Which of 11 crystals that contain nitrogen has a minimum direct gap of 2.124 eV, within 0.080 eV? Candidates were calculated one after another with revTPSS in VASP 6.6.1. For the geometries, we relied on an earlier relaxation with PBEsol.

For every candidate, the mean atomic mass is available beforehand, as listed below.

```
candidate  structure  mean atomic mass (u)
ScAlIn2N4         Pm                  44.7
InAlN2        P4/mmm                  42.5
ScAlGa2N4      P-42m                  33.4
YAlN2           R-3m                  36.0
LuScInN3        Imm2                  62.8
YSc2InN4       I-4m2                  43.7
Ag4BN2Cl      P4/mmm                  63.2
KCSN            Pbcm                  24.3
Sc2AsN            Cm                  44.7
SiGeSnN4          Pm                  39.4
Y2ScGaN4         R3m                  43.6
```

In earlier results for crystals that contain nitrogen, those with a higher mean atomic mass were mostly found to have a smaller minimum direct gap, and the candidates were selected accordingly.

With Sc2AsN as the first candidate, the minimum direct gap is 1.157 eV.

Being too low, the value calls for a lower mean atomic mass. For YAlN2, with 36.0 u, the result is 2.084 eV.

Accordingly, this is the crystal being sought, found after two runs.